### Crystals of the WC type: which one has the wanted longitudinal speed of sound

The question is which of 13 crystals of the WC type has a longitudinal speed of sound of 4.5 km/s, within 0.1 km/s. The longitudinal speed of sound is calculated with PET-OMAD-S in UPET, one candidate at a time.

Each candidate has a known mean atomic mass. These values are listed here.

| candidate | mean atomic mass (u) |
|---|---|
| LiMg | 15.6 |
| MoSb | 108.9 |
| NbAs | 83.9 |
| InP | 72.9 |
| NbP | 61.9 |
| LiPd | 56.7 |
| YTe | 108.3 |
| MoP | 63.5 |
| YNb | 90.9 |
| CuRu | 82.3 |
| MgPt | 109.7 |
| LiPt | 101.0 |
| WC | 97.9 |

For crystals of the WC type, earlier data link mean atomic mass and longitudinal speed of sound in opposite directions. A higher mean atomic mass mostly comes with a lower longitudinal speed of sound. The search follows this link. The first crystal tried is LiMg, with a longitudinal speed of sound of 5.7 km/s. This lies above the target. Next is LiPd, whose mean atomic mass is higher, at 56.7 u. Its result is 4.6 km/s. This matches the target of 4.5 km/s within the tolerance. The search ends with this crystal.